Search over the biaxial strain in the (11-20) plane for TeO3 (R-3c), target band gap 1.48 eV, tolerance 0.02 eV. Method WC, program FLEUR MaX-R8.1. The crystal structures were relaxed beforehand with r2SCAN. Settings that can be run are limited to -4.5, -3, -1.5 and 0 %.

Run 1, at -4.5 %, gives 1.90 eV.
The starting setting was the end of the available range, and its value was too high. The search can move in one direction only. Next: -1.5 %, giving 1.66 eV.
Straight-line estimate: +0.7 %. Next run at the nearest available setting, 0 %. Result 1.49 eV.
The target was 1.48 eV, and this result is within tolerance. Done.